### Which crystal to pick among crystals that contain aluminium for a target minimum direct gap

The goal here is to find, among 9 crystals that contain aluminium, one with a minimum direct gap of 3.77 eV, within 0.20 eV. Candidates were calculated one after another with r2SCAN0 in VASP. The crystal structures were relaxed beforehand with r2SCAN, a different method from the one used for the values here.

Below are the candidates with their mean atomic mass, a property known in advance.

| candidate | structure | mean atomic mass (u) |
|---|---|---|
| AlGa2N3 | Imm2 | 35 |
| AlN | zinc blende | 20 |
| AlGa2P3 | P3m1 | 43 |
| ScAl3O6 | R-3 | 22 |
| AlN | P6_3/mmc | 20 |
| AlGa2Sb3 | P3m1 | 89 |
| Al2PN | R3m | 25 |
| Sc4Al3N7 | R-3m | 26 |
| Al2In4SbAs5 | Cm | 84 |

Within crystals that contain aluminium, the mean atomic mass and the minimum direct gap have mostly moved in opposite directions in earlier results: a higher mean atomic mass, a smaller minimum direct gap. That helps decide where to look.

A first calculation for AlN (P6_3/mmc) yields a minimum direct gap of 5.79 eV. Above the target, so the search turns to a higher mean atomic mass. For AlGa2P3, with a mean atomic mass of 43 u, the result is 3.79 eV. That matches the target of 3.77 eV, and the search ends with this crystal.